I look for the strain along [001] under uniaxial stress that gives LaTaO4 (P2/c) a transverse strain of 0.36 %, within 0.03 %. Method: WC, run in SIESTA. I have no settings other than -1, -0.5, +0.5 and +1 % to work with.

First run, at +1 %: -0.33 %. Current result: too low. Because a crystal that is stretched in one direction usually shrinks across it, the next setting is +0.5 %. It gives -0.17 %. The last two points, joined by a straight line, put the target near -1.16 %. Closest available: -1 %. It gives 0.35 %. This result is within the tolerance, so no further runs are needed.